Which of these 11 crystals of space group Immm has a minimum direct gap of 1.522 eV, within 0.100 eV? The minimum direct gap is calculated for one candidate at a time with r2SCAN in the unnamed code.

Here is the formation energy of each candidate, from earlier calculations.

```
candidate   formation energy (eV/atom)
Hf2GeSnO8                        -2.75
TiGe3O8                          -2.17
YAl2N3                           -1.33
SnPb2Se3                         -0.59
Sc4AlN5                          -1.97
Zr3HfO8                          -3.70
Si3SnO8                          -2.50
Zr3SnO8                          -3.21
MgPb2TeSe2                       -0.79
Li2PdSe2                         -0.91
Hf3TiO8                          -3.63
```

For crystals of space group Immm, the formation energy and the minimum direct gap have mostly moved in opposite directions in earlier results. So we pick candidates with that in mind. For YAl2N3, the first candidate, the calculation gives 2.491 eV. The last result sits above the target. Next comes SnPb2Se3, with its higher formation energy of -0.59 eV/atom, and it gives 0.194 eV. By a linear estimate, the target needs a formation energy of about -1.02 eV/atom. Among the remaining crystals, Li2PdSe2 is closest at -0.91 eV/atom. Its result is 1.194 eV. The search stops here without a match. Going by the results so far and the rule behind the search, the crystal we want should have a formation energy between -1.33 eV/atom and -0.91 eV/atom, but none of the untried candidates falls in that range. The closest result was for Li2PdSe2, at 1.194 eV.